# Setting the lattice parameter c of ScVGaAs (Pmn2_1) by adjusting the pressure

The task is to find the pressure that brings the lattice parameter c of ScVGaAs (Pmn2_1) to 5.07 Å within 0.01 Å. I use PBEsol in VASP for each run. The settings available to me are 0, 4, 8, 12 and 16 GPa, and nothing in between.

My first calculation is at 4 GPa, and the result is 5.11 Å. 12 GPa is the next setting I try, because the value is too high and pressure usually shortens the lattice parameters. It yields 5.03 Å.

I draw a straight line through the last two results. It meets the target near 8.0 GPa, so I run at 8 GPa, the closest setting, and get 5.07 Å. With this I have met the target of 5.07 Å after three runs.